Searching crystals of space group I-42d for a given band gap

The question here is which of 11 crystals of space group I-42d reaches a band gap of 1.53 eV, within 0.09 eV. Candidates are calculated one after the other with MS2, using GPAW. All crystal structures in this set come from an earlier relaxation with PBE. The search uses the mean atomic mass of each candidate, already known and given in this table.

```
candidate  mean atomic mass (u)
AlCuTe2                   86.43
LiGaTe2                   82.97
SiPbC2                    64.83
LiInTe2                   94.24
GeSiC2                    31.18
LiGaS2                    35.20
GaCuTe2                   97.12
LiAlTe2                   72.28
SiSnC2                    42.70
AlAgTe2                   97.51
GaAgTe2                  108.20
```

Among crystals of space group I-42d, earlier results suggest that the band gap mostly falls as the mean atomic mass rises. The search uses this to choose the next candidate.

First, LiGaTe2 is calculated. Its band gap is 1.99 eV.

That is above the target. The next candidate therefore has a higher mean atomic mass: AlAgTe2, at 97.51 u, which gives 1.46 eV.

This crystal fits the search, and no further candidates are needed.